# Finding the biaxial strain in the (001) plane that gives WMoSe2S2 (Pm) a desired minimum direct gap

At which biaxial strain in the (001) plane does the minimum direct gap of WMoSe2S2 (Pm) come to 1.09 eV, within a tolerance of 0.01 eV? To answer this, a series of rev-vdW-DF2 calculations was run in VASP. Calculations are available only at 0, +1, +2 and +3 %, so the answer can be given only in terms of these settings.

A first calculation at 0 % gives a value of 1.12 eV.

With the first run at one end of the range producing a value that was too high, only settings lying on one side were left to examine. Of these, +2 % came next, and the result was 1.00 eV.

The target therefore lies between the results at 0 % and +2 %, so the next run is made at +1 %, between the two, and gives 1.08 eV.

No further calculation is required, as this result already lies within the tolerance.